Finding the pressure that gives HgTe (zinc blende) a desired lattice parameter a

For HgTe (zinc blende), we searched for the pressure that brings the lattice parameter a to 6.398 Å, allowing a deviation of 0.020 Å, using r2SCAN as implemented in VASP. Runs are available at 0, 2, 4 and 8 GPa and at no other settings.

At 0 GPa, the starting point, the result is 6.578 Å.

The value so far is too high. Since pressure usually shortens the lattice parameters, the next run moved to 4 GPa, which gave 6.402 Å.

This meets the target of 6.398 Å within the tolerance, which concludes the search.